Matching a set band gap within crystals of space group C2

Among 12 crystals of space group C2, the search looks for a band gap of 4.7 eV, within 0.2 eV. Each candidate receives its own calculation with r2SCAN in VASP. Before these calculations, a relaxation with PBEsol fixed the crystal structures.

The table below gives the known mean atomic mass for all candidates.

```
candidate,mean atomic mass (u)
AgAsO2,53.7
MgZn2CdSi2O8,32.3
Si6GeSnO16,25.7
HfTiSi3Ge,63.9
Al2In2SbAs3,78.8
BiSbTe2Se,133.0
SnC2O6,26.5
TiSi3O8,21.7
Fe6NiPtB8,42.2
B5Sb2AsN2,40.1
GaIn3Te2Se2,103.4
V2MnNiO7,29.8
```

In earlier results for crystals of space group C2, the band gap is mostly smaller when the mean atomic mass is higher. The candidates are chosen with this in mind.

1. The first result, for MgZn2CdSi2O8, is 3.2 eV.
2. The result falls short of the target. The search moves to a lower mean atomic mass and takes Si6GeSnO16 (25.7 u), which gives 4.6 eV.

This crystal is the one the search looks for, so the search stops here.